Tuning the minimum direct gap of Pb3SeO6 (Cmcm) by pressure

We search for the pressure that brings the minimum direct gap of Pb3SeO6 (Cmcm) to 2.36 eV, with a tolerance of 0.03 eV. Each run uses r2SCAN+rVV10 in the unnamed plane-wave code. The calculations can be set up for the following settings and no others: 0, 1.5, 3 and 6 GPa.

A first run at 0 GPa returns 2.43 eV.

The first result, taken at an end of the range, was too high. This leaves only one direction open. Running with 1.5 GPa gives 2.30 eV. No available setting meets the target of 2.36 eV. It lies between the results for the neighbouring settings 0 GPa and 1.5 GPa, but both miss the tolerance. The best of the two is 1.5 GPa, which gives 2.30 eV. Linear interpolation places the target near 0.8 GPa.